Here we search 13 crystals that contain aluminium for a band gap of 3.434 eV, to within 0.100 eV. Each candidate is calculated in turn with PBEsol, using GPAW.

From previous calculations, the mean nearest-neighbour distance of every candidate is known. The table lists them.

| candidate | structure | mean nearest-neighbour distance (Å) |
|---|---|---|
| Al6As5P | P3m1 | 2.4366 |
| AlIn2As3 | Pm | 2.5295 |
| AlGa7Ag4 | Amm2 | 2.6298 |
| AlGaInSbAs2 | C2 | 2.5380 |
| BaAl9Ni2 | P6/mmm | 2.5265 |
| Al6SbAs2P3 | C2 | 2.4206 |
| AlGaCu2S4 | I-4 | 2.2796 |
| K2NaAlF6 | Fm-3m | 2.0792 |
| Al2B4PN5 | C222 | 1.7041 |
| AlIn2As2P | P3m1 | 2.5051 |
| TiTaAl6 | Cmmm | 2.6983 |
| Al4SbAs3 | Pmm2 | 2.4879 |
| Al2S3 | Cc | 2.2293 |

For crystals that contain aluminium, earlier data suggest the mean nearest-neighbour distance and the band gap mostly move in opposite directions: a larger mean nearest-neighbour distance usually means a smaller band gap. This steers the search.

Candidate one is TiTaAl6, and it gives 0.000 eV.

That is too low, so a crystal with a smaller mean nearest-neighbour distance is next: Al2S3, whose mean nearest-neighbour distance is 2.2293 Å. It gives 2.761 eV.

Using a linear estimate, a mean nearest-neighbour distance of about 2.1150 Å should hit the target. The best match left is K2NaAlF6, with 2.0792 Å, and its result is 7.000 eV.

Result: no crystal found. The expected mean nearest-neighbour distance is somewhere between 2.0792 Å and 2.2293 Å, going by the data so far and the rule used to pick candidates. No untried candidate lies in that interval. For reference, the closest value came from Al2S3: 2.761 eV.